Which share of Pd replaced by Pt gives PdSe2 (Pa-3) a formation energy of -0.23 eV/atom, within 0.01 eV/atom? Runs with PBEsol in SIESTA are carried out until this is settled. The setup permits calculations at 0, 25, 50, 75 and 100 %, and no other values can be chosen.

A first calculation is made at 25 %. The result is -0.28 eV/atom.

Too low so far. To find out which way the value moves, we try 0 % and obtain -0.29 eV/atom.

The value has moved the wrong way. Going to the other side, the run at 50 % gives -0.26 eV/atom.

The result approached the target but did not reach it. The next run, at 100 %, gives -0.21 eV/atom.

A linear estimate from the last two runs places the target near 80 %. We therefore run at 75 %, the closest setting available, and obtain -0.23 eV/atom.

The result falls within the tolerance, and the search stops after five runs.